Among 10 films that contain arsenic, we calculate the electron affinity of one candidate at a time with PBE in GPAW 26.7.0, looking for one within 0.04 eV of 4.56 eV.

Earlier calculations already give the band gap of each candidate, as listed below.

| candidate | crystal structure | film | band gap (eV) |
|---|---|---|---|
| ZnSnAsP(11-20) | R3m | 8.3 Å | 0.37 |
| In5SbAs2P2(100) | Imm2 | 4.4 Å | 1.53 |
| Al3SbAsP(010) | Imm2 | 4.1 Å | 1.37 |
| GaInAs2(010) | Cm | 6.3 Å | 0.46 |
| Na3AsS4(001) | P-42_1c | 18.0 Å | 1.65 |
| CdGeAs2(110) | I-42d | 8.6 Å | 0.60 |
| Bi4AsTe4I(010) | C2/m | 8.7 Å | 0.36 |
| B3AsN2(100) | Imm2 | 8.6 Å | 1.53 |
| Al3SbAs2(010) | Imm2 | 12.5 Å | 0.63 |
| GaAlAs2(100) | P-4m2 | 6.1 Å | 0.33 |

For films that contain arsenic, earlier results show that band gap and electron affinity tend to move in opposite directions: a larger band gap mostly means a smaller electron affinity. We use this to pick the next candidate.

The first candidate is Al3SbAsP(010), with an electron affinity of 3.66 eV. Since the value falls short, we look for a smaller band gap and choose GaAlAs2(100), with 0.33 eV. Its result is 4.85 eV. The linear estimate from the last two results is a band gap of about 0.58 eV. That makes CdGeAs2(110), with 0.60 eV, the nearest remaining match, and it gives 4.37 eV. The last two results, joined by a straight line, reach the target at a band gap of about 0.49 eV. Among the remaining crystals, GaInAs2(010) is nearest with 0.46 eV, giving 4.50 eV. A linear estimate from the last two results points to a band gap near 0.40 eV. Of those still untested, ZnSnAsP(11-20) is closest at 0.37 eV, and it comes out at 4.53 eV. This is the crystal we were looking for.